This search aimed to find the strain along [001] under uniaxial stress that brings the band gap of KF (rock salt) to 10.16 eV, within 0.01 eV. All runs used G0W0@LDA in ABINIT 10.8.3. The crystal structures had been relaxed with PBEsol before these calculations. Runs were only possible at -2, -1, 0, +1 and +2 %.

The search began at -1 %. The result was 10.22 eV. Because the value was too high and one run gave no direction, we made a second run at -2 %. It came out at 10.24 eV. From a linear estimate through the last two runs, the target lay at about +2.0 %. We ran the nearest available setting, +2 %, and got 10.12 eV. The last two runs, joined by a straight line, pointed to about +0.7 %. The next run was at +1 %, the nearest available setting, and gave 10.16 eV. The run at +1 % gave 10.16 eV, which met the target of 10.16 eV. The search took four runs.